We look for a crystal among 9 scandium vacancies whose defect formation energy is 3.428 eV, to within 0.300 eV. Each candidate is calculated in turn, using PBEsol in VASP.

The candidates and their outward shifts of the neighbours, known from earlier calculations, are shown in the table below.

```
candidate  crystal structure                                                               defect  mean outward shift of neighbours (Å)
ScNi2            cubic Laves                                         Sc vacancy, cell of 23 atoms                                 −0.06
YSc5N6                 P-3m1                           Sc vacancy (site 2 of 3), cell of 35 atoms                                  0.16
Sc3C2F                 P-3m1                           Sc vacancy (6-fold site), cell of 23 atoms                                  0.08
LaSc2BiO6                 R3                           Sc vacancy (site 2 of 2), cell of 29 atoms                                  0.28
Sc5Si3              P6_3/mcm                          Sc vacancy (15-fold site), cell of 31 atoms                                  0.01
Sc2AlGaN4                I-4                           Sc vacancy (site 2 of 2), cell of 31 atoms                                  0.42
YSc4N5                  R-3m                           Sc vacancy (site 2 of 2), cell of 29 atoms                                  0.16
ScInO3                   R3m                                         Sc vacancy, cell of 34 atoms                                  0.10
ScBiTeO2                Fmm2  Sc vacancy, −2% biaxial strain in the (110) plane, cell of 24 atoms                                  0.16
```

Among scandium vacancies, a larger outward shift of the neighbours mostly goes with a higher defect formation energy. The search uses this rule to choose the next candidate.

The search begins with the Sc vacancy in ScInO3, which gives a defect formation energy of 13.332 eV. The value is above the target. The next candidate needs a smaller outward shift of the neighbours. The Sc vacancy in ScNi2 has −0.06 Å and gives 0.488 eV. The target is estimated at an outward shift of the neighbours of about −0.02 Å by a straight line through the last two points, and the Sc vacancy in Sc5Si3, with 0.01 Å, is the closest remaining choice. It gives 2.311 eV. A straight line through the last two results puts the target at an outward shift of the neighbours of about 0.05 Å. Of the crystals left, the Sc vacancy in Sc3C2F comes nearest with 0.08 Å, and it gives 8.857 eV. After four runs, the screening stops without a suitable crystal. The wanted outward shift of the neighbours should lie between 0.01 Å and 0.08 Å, given the results and the rule that guided the search. No candidate left to try falls inside this window. The nearest value came from the Sc vacancy in Sc5Si3, with 2.311 eV.